The aim is to find the biaxial strain in the (001) plane at which the volume per atom of TaNb2P3 (Fdd2) reaches 15.62 Å³, within 0.02 Å³. Calculations with PBEsol in VASP are used to answer this. Because the runs were restricted to -0.75, 0, +0.75 and +1.5 %, intermediate settings are not considered here.

At 0 %, the initial calculation yields 15.51 Å³.

It is known that stretching a crystal usually gives it more volume. With the current value too low, the search therefore continues at +0.75 %, where the result is 15.62 Å³. In total two runs were needed, as this result falls within the tolerance.